Which of 15 crystals of space group C2 has a band gap of 1.338 eV within 0.200 eV? Band gap is calculated one candidate at a time with HSE06@PBE in GPAW 26.7.0. Prior structure relaxation: PBEsol. The candidates with their known mean atomic mass:

| candidate | mean atomic mass (u) |
|---|---|
| Si3CO8 | 18.7 |
| Zr3Si3N8 | 33.6 |
| Ge3SnO8 | 38.7 |
| SnC3O8 | 23.6 |
| Zn2Cd4Te3S3 | 88.3 |
| Sn3CO8 | 41.3 |
| ZnHgSnSe2S2 | 86.7 |
| Pb2CO6 | 58.0 |
| K2Hg3Ge2S8 | 72.1 |
| Pb2P2S7 | 63.7 |
| Si2Ge3SnN8 | 36.1 |
| Ge3CO8 | 29.8 |
| LuYSi2O7 | 39.3 |
| MgZn3Ge4O12 | 35.1 |
| Si2GeSn3N8 | 42.6 |

The search is guided by earlier results for crystals of space group C2: where the mean atomic mass is higher, the band gap is mostly smaller.

1. First candidate: Si2Ge3SnN8, 3.356 eV.
2. The result is too high, which points to a higher mean atomic mass. The next candidate is therefore Pb2CO6, with a mean atomic mass of 58.0 u, and it gives 1.258 eV.

Close enough to 1.338 eV, so this is the crystal sought.